Dependence of the volume per atom of SrZrO3 (cubic perovskite) on the biaxial strain in the (111) plane

A search was made for the biaxial strain in the (111) plane at which the volume per atom of SrZrO3 (cubic perovskite) equals 14.25 Å³ to within 0.03 Å³, using WC as implemented in SIESTA. Only the settings 0, +1, +2 and +3 % can be examined, as the runs are restricted to these values.

A first run at 0 % produces 14.18 Å³. Because stretching a crystal usually gives it more volume, a result that is too low points to the side of the range where +1 % lies, and the run at that setting gave 14.34 Å³. The search thus closes without a match. The results at 0 % and +1 % lie on either side of the target of 14.25 Å³, with 0 % the nearer at 14.18 Å³, but neither is within the tolerance. Joining the two results by a straight line puts the target at approximately +0.4 %.